# Target density of CuAu3Sn4 (C2/m): determination of the biaxial strain in the (001) plane

The biaxial strain in the (001) plane is sought at which CuAu3Sn4 (C2/m) has a density of 10.61 g/cm³ within 0.02 g/cm³. Each run is an r2SCAN calculation in VASP 6.6.1. Calculations are available only at -2, -1, 0, +1 and +2 %.

The search begins at 0 %, giving 10.71 g/cm³.

The value so far is too high. Since stretching a crystal usually lowers its density, the next setting is +1 %, which gives 10.61 g/cm³. The result is within the tolerance, so the search stops here, after two runs.